I want the biaxial strain in the (001) plane at which BaSrTi2O6 (Cm) has a minimum optical phonon frequency of 73.58 cm⁻¹, to within 1.00 cm⁻¹. To find it, I run PBEsol calculations in VASP. I can only carry out calculations at 0, +1.5, +3 and +4.5 % and at no other setting.

A first run at 0 % yields 95.79 cm⁻¹. Starting from the extreme setting gave a value that is too high, so I move inward to +1.5 %. The result is 91.20 cm⁻¹. The result improved but is not there yet, so I continue in the same direction to +4.5 %, finding 73.36 cm⁻¹. With 73.36 cm⁻¹ at +4.5 %, the target of 73.58 cm⁻¹ is reached, after three runs in total.

For reference, here are all the runs described above, in the order they were carried out.

```
strain (%)  min. optical phonon at Γ (cm⁻¹)
0                                     95.79
1.5                                   91.20
4.5                                   73.36
```